Here's the question: at which pressure does the basal-plane lattice thermal conductivity at 300 K of LaAlO3 (R-3c) reach 8.0 W/(m K), to within 0.1 W/(m K)? We answer it with PBEsol calculations in VASP. Before guessing, remember that the setting can only be 0, 1.5, 3 and 4.5 GPa, because those are the runs we are able to do.

First we try 0 GPa, which gives 7.1 W/(m K).

Look at where we started: an end of the range, and the value was already too low. Only one direction is left, so we go to 3 GPa, which gives 8.0 W/(m K). Close enough to 8.0 W/(m K), and the search ends after two runs.